# Tuning the minimum direct gap of ZrHfTeO3 (single layer) by strain along a shortest lattice vector under uniaxial stress

The target was a minimum direct gap of 1.567 eV for ZrHfTeO3 (single layer), with a tolerance of 0.010 eV, and the setting to find was the strain along a shortest lattice vector under uniaxial stress. All runs used MS2 in GPAW. The structures were not relaxed in these runs, as that had already been done with PBEsol. Only the settings -1, 0, +1 and +2 % were available for runs, so I could not check anything in between.

At +1 %, the first result was 1.479 eV. The value was below the target, but a single run gave no direction, so I tried +2 % as well. That gave 1.375 eV.

A straight line through the last two runs reached the target at about +0.2 %. The nearest available setting was 0 %, which gave 1.567 eV. Since that was close enough to 1.567 eV, no further runs were needed.